Finding a target longitudinal speed of sound in crystals of three elements

This search covers 13 crystals of three elements. The target is a longitudinal speed of sound of 3.490 km/s, within 0.090 km/s, and each candidate gets its own PET-OMat-S run in UPET. The table lists the volume per atom of each candidate from earlier calculations.

```
candidate           volume per atom (Å³)
Zr2TeSe (Amm2)                      22.1
NiPt3Si4 (Cm)                       14.5
CuGeTe2 (P4/mmm)                    23.7
Al2PN (P-4m2)                       15.0
Hf4GaN3 (P6_3/mmc)                  13.6
Mn2TeS (R3m)                        26.4
Co3IrW2 (R-3m)                      12.9
TiCo2W (P4/mmm)                     13.1
Ti2AlW (P4/mmm)                     16.3
Nb2VRe (P2/m)                       16.2
MnZn5O6 (P3m1)                      12.7
HfZn2Ga (P4/mmm)                    16.5
MnIr3N (Pm-3m)                      13.6
```

Earlier results for crystals of three elements show that a larger volume per atom mostly goes with a lower longitudinal speed of sound. This guides the choice. The search begins with Hf4GaN3. The result is 5.253 km/s. This is too high, so we pick a crystal with a larger volume per atom: Zr2TeSe, at 22.1 Å³. It gives 4.859 km/s. Since the result is too high, the next candidate has a larger volume per atom: Mn2TeS, at 26.4 Å³, giving 2.877 km/s. The linear estimate is a volume per atom of about 25.1 Å³. The closest remaining candidate is CuGeTe2, at 23.7 Å³, which gives 3.482 km/s. This crystal fits, and the search is done after four runs.